Among 9 crystals that contain tungsten, the one with a formation energy of −0.42 eV/atom, within 0.09 eV/atom, is sought. The formation energy is calculated for one candidate at a time with PBEsol in VASP. The following table gives the known mean atomic mass of each candidate.

```
candidate   structure  mean atomic mass (u)
Sr2MnWO6        Fm-3m                    51
MgW2O6          P-31m                    54
Re3WB8           Imm2                    69
Ti2WMoSi8        C222                    50
CuWPb2O6        Fm-3m                    76
RhRu3W2Mo2         Pm                   121
HfTa2W2C5        C2/m                    97
CuWPb2S6         I4/m                    85
ReW6Mo           P2/m                   173
```

Candidates were chosen with reference to earlier results for crystals that contain tungsten, which show that a higher mean atomic mass mostly goes with a higher formation energy.

1. For Ti2WMoSi8, the first candidate, the formation energy is calculated to be −0.57 eV/atom.
2. As the value falls short of the target, a candidate with a higher mean atomic mass is chosen, namely MgW2O6 (54 u), which yields −2.19 eV/atom.
3. For MgW2O6, the deviation from the target increased rather than decreased, indicating that the mean atomic mass does not fully account for the result. The search proceeds nonetheless. Since the value is too low, the search moves to a higher mean atomic mass. For RhRu3W2Mo2, with 121 u, 0.03 eV/atom is obtained.
4. Based on a straight line through the last two values, the target lies at a mean atomic mass of approximately 107 u. The closest candidate not yet calculated is HfTa2W2C5, at 97 u, and its result is −0.44 eV/atom.

This is within the tolerance of the target, −0.42 eV/atom, and this crystal is therefore identified as the one sought. The search ended after four runs.